We're looking among 9 crystals that contain oxygen for one with a density of 4.300 g/cm³, give or take 0.100 g/cm³. Each candidate is calculated with HSE06 in the unnamed code, one after the other.

The table gives the mean atomic mass for each candidate, which we have already.

| candidate | mean atomic mass (u) |
|---|---|
| ZrO2 (fluorite) | 41.07 |
| ZrTiO2 (P321) | 42.77 |
| CoNiO2 (R-3m) | 37.41 |
| Y3Si5N9O (Pbcm) | 30.51 |
| TiO2 (rutile) | 26.62 |
| BaAlGaO4 (P6_3) | 42.58 |
| SrPb3O4 (I4mm) | 96.65 |
| MgGeO3 (Cmcm) | 28.99 |
| Ba2RuBO6 (Fm-3m) | 48.25 |

Among crystals that contain oxygen, a higher mean atomic mass has mostly gone with a higher density in earlier results, so we can use the mean atomic mass as a guide.

First we calculate MgGeO3. The result is 5.309 g/cm³. We're over the target, so the next candidate should have a lower mean atomic mass. TiO2 has 26.62 u, and it comes out at 4.293 g/cm³. That is within the tolerance, so this crystal is the one we were looking for, found after two runs.